### Zn5CdSe6 (P3m1): the share of Zn replaced by Mg required for a given volume per atom

The share of Zn replaced by Mg at which the volume per atom of Zn5CdSe6 (P3m1) reaches 23.472 Å³, within 0.200 Å³, was determined by calculations with r2SCAN+D4 in the unnamed code. The settings at which runs are possible are limited to 0, 20, 60, 80 and 100 %.

The search was started at 80 %, where 25.853 Å³ was obtained. Too high a value was obtained, and one run does not show which way to go. A second run at 20 % gave 24.011 Å³. A straight line through the last two runs reaches the target at about 2 %. The nearest available setting, 0 %, was run next and gave 23.430 Å³. The tolerance is met by this value, so the search was concluded.